Finding the biaxial strain in the (010) plane that gives Si7Ge (Cm) a target strain normal to the plane

This search looks for the biaxial strain in the (010) plane that brings the strain normal to the plane of Si7Ge (Cm) to -0.314 %, to within 0.070 %, using r2SCAN calculations in VASP. Runs are available only at the following settings: -1.6, -0.8, +0.8 and +1.6 %.

The initial run is made at -0.8 % and gives 0.389 %. +0.8 % is chosen next because the value is too high and a crystal that is stretched in a plane usually gets thinner across it. The calculation returns -0.354 %. The result matches the target -0.314 % within the tolerance, so no further runs are needed. An interpolation between the runs puts the exact target of -0.314 % near +0.714 %.